I search 11 crystals that contain arsenic for a density of 5.364 g/cm³, within 0.080 g/cm³. Each candidate gets its own PBE calculation in VASP 6.6.1.

The mean atomic mass is known for all candidates, as listed below.

```
candidate          mean atomic mass (u)
Ag6AsNO8 (P23)                     54.0
Ga5AsP3N (Cm)                      53.0
AlIn3SbAs2P (Pm)                   84.3
GaIn3As4 (Pm)                      89.2
Al3SbAsP (Imm2)                    51.4
B2AsN (Cm)                         27.6
Al3Sb2As3P2 (R3m)                  61.1
Al5GaAs6 (P31m)                    54.5
In5Sb2As3 (C2)                    104.2
AlGa5As5N (Pm)                     63.7
MgSiAs2 (I-42d)                    50.6
```

For crystals that contain arsenic, earlier results show the mean atomic mass and the density mostly rising together. I use this to pick the next candidate.

I start with Al3Sb2As3P2, which gives 3.802 g/cm³. Since the result lies below the target, I pick In5Sb2As3, whose mean atomic mass is higher at 104.2 u. It gives 5.369 g/cm³. This meets the target 5.364 g/cm³ within the tolerance, and the search ends with this crystal.